# Finding a crystal with a given band gap among crystals of space group P321

Which of 13 crystals of space group P321 comes to a band gap of 3.833 eV, within 0.200 eV, is found by calculating the candidates one after another with PBEsol in VASP.

The table below gives the mean nearest-neighbour distance for each candidate, taken from earlier calculations.

| candidate | mean nearest-neighbour distance (Å) |
|---|---|
| HfTiO4 | 1.857 |
| Ta5NbV2S12 | 2.407 |
| Na2SeO3 | 1.947 |
| NbVN2 | 1.996 |
| TaNb5Co2S12 | 2.331 |
| TaVN2 | 2.001 |
| Ta3Nb2VN6 | 2.033 |
| CaH12Br2O6 | 1.183 |
| CaH12I2O6 | 1.203 |
| HfCrO2 | 2.048 |
| CaH12Cl2O6 | 1.169 |
| CaCO3 | 1.506 |
| InF3 | 2.073 |

For crystals of space group P321, earlier results suggest a useful rule: where the mean nearest-neighbour distance is larger, the band gap is mostly smaller. This helps decide which candidate to try. We start with CaH12Cl2O6. Its band gap is 5.066 eV. The result is above the target. Turning to a crystal with a larger mean nearest-neighbour distance, we pick CaCO3 (1.506 Å) and get 4.941 eV. To bring the value down toward the target, we take Na2SeO3, with a larger mean nearest-neighbour distance of 1.947 Å. Its result is 3.956 eV. That result lies within the tolerance, which makes this crystal the one being sought. The search ends after three runs.